Search among 12 crystals of four elements for a maximum zone-centre phonon frequency without LO shift of 701.5 cm⁻¹ within 20.0 cm⁻¹, calculating one candidate at a time with MACE-MPA-0 in MACE. From earlier calculations, the candidates have the following volumes per atom.

```
candidate            volume per atom (Å³)
HfZn2SnO6 (R3)                      11.91
NaLiBi2O6 (Cmmm)                    13.72
ZrCoNiSi2 (I-4m2)                   13.64
SrTaZnO4 (I4mm)                     14.49
RbLaIrO4 (I4mm)                     14.67
Cd2Ag4AuPd (R-3m)                   18.35
BaPd2SbP (P4mm)                     23.60
KScZr2O6 (P4/mmm)                   14.10
Ni2Au4Pd3Sb3 (P3m1)                 20.29
In2W2PC (Amm2)                      16.82
NbSi2BiO8 (I-4m2)                   12.01
ZrHf2SiS8 (Cm)                      23.68
```

Among crystals of four elements, a larger volume per atom has mostly gone with a lower maximum zone-centre phonon frequency without LO shift in earlier results. The choice follows this. Start with ZrHf2SiS8. Its maximum zone-centre phonon frequency without LO shift is 433.2 cm⁻¹. That is too low, so the next candidate has a smaller volume per atom: Ni2Au4Pd3Sb3, with 20.29 Å³. It gives 268.4 cm⁻¹. Contrary to the guide, Ni2Au4Pd3Sb3 is further off. Volume per atom alone does not set the result. Continuing. Since the result falls short of the target, ZrCoNiSi2 follows, with a smaller volume per atom of 13.64 Å³, and yields 438.8 cm⁻¹. The result is too low, so HfZn2SnO6 follows, its volume per atom smaller at 11.91 Å³. Result 703.5 cm⁻¹. It is within tolerance, so this is the crystal sought.